Search among crystals that contain arsenic by density

A density of 5.110 g/cm³, within 0.100 g/cm³, is the target for a search among 11 crystals that contain arsenic. Each candidate is calculated in turn with PET-MAD-S 1.6 in UPET. For every candidate, the mean atomic mass is available in advance, as listed here.

```
candidate       structure  mean atomic mass (u)
GeAs2Te2S2           Imm2                  77.4
AlIn2AsP2            P3m1                  65.6
AlIn3As3N            P3m1                  76.3
Al4GaAs5              I-4                  55.2
Al3Ga3BiSb3As2         Cm                  84.5
BaZn2As2           I4/mmm                  83.6
Al5As3P2             Imm2                  42.2
RbWAs2F            P4/mmm                  87.6
Li2Be2SbAs          P-6m2                  38.1
Al4As2PN              R3m                  37.8
GaInAsP               R3m                  72.6
```

Earlier results for crystals that contain arsenic show that those with a higher mean atomic mass mostly have a higher density. For crystals that contain arsenic, this is used to guide the choice.

The search starts with RbWAs2F, which gives 6.788 g/cm³. As the last value lies above the target, Al4GaAs5, with a lower mean atomic mass of 55.2 u, follows. It yields 4.003 g/cm³. A straight-line estimate through the last two results gives a mean atomic mass of about 68.1 u. The nearest remaining candidate, AlIn2AsP2 at 65.6 u, yields 4.398 g/cm³. From a straight line through the two most recent points, a mean atomic mass of about 84.3 u is expected to meet the target. Among those left, Al3Ga3BiSb3As2 (84.5 u) is nearest, and its result is 5.140 g/cm³. The crystal sought is thereby found, and no further candidates are examined.